A maximum zone-centre phonon frequency without LO shift of 269 cm⁻¹ is wanted, within 40 cm⁻¹. The candidates are 10 crystals that contain sodium. Each is calculated in turn, with r2SCAN in the unnamed plane-wave code.

The mean nearest-neighbour distance of each candidate is known from earlier calculations. The values are listed below.

| candidate | structure | mean nearest-neighbour distance (Å) |
|---|---|---|
| Na3N | ReO3 type | 2.35 |
| NaInTe2 | I4/mcm | 3.01 |
| Na3CrI6 | P-31c | 2.90 |
| Na2GaCoO4 | C2/m | 2.05 |
| Na2SrCdSb2 | Pmc2_1 | 3.09 |
| Na2BeSnS4 | I-4 | 2.32 |
| K3NaSe2O8 | P-3m1 | 1.91 |
| Na2H6SeSO10 | P1 | 1.34 |
| Na4LiH5 | I4/mmm | 2.24 |
| NaCdAgSiS4 | I-4 | 2.31 |

Among crystals that contain sodium, a larger mean nearest-neighbour distance has mostly been found together with a lower maximum zone-centre phonon frequency without LO shift. The choice of candidates is guided by this.

First, Na2BeSnS4 is calculated. The result is 513 cm⁻¹.

The value is too high. The next candidate, Na3N, has a larger mean nearest-neighbour distance (2.35 Å). For it, 387 cm⁻¹ is obtained.

The result is too high. A larger mean nearest-neighbour distance is therefore sought. NaInTe2 is chosen (3.01 Å), and it gives 191 cm⁻¹.

From a straight line through the last two results, about 2.75 Å is expected for the mean nearest-neighbour distance. Na3CrI6 is nearest among those left, with 2.90 Å. It gives 224 cm⁻¹.

Among the untried candidates, none has a mean nearest-neighbour distance between 2.35 Å and 2.90 Å. This interval is where the wanted crystal is expected, given the results so far and the search rule. The search is therefore ended without a hit. The closest value was 224 cm⁻¹, for Na3CrI6.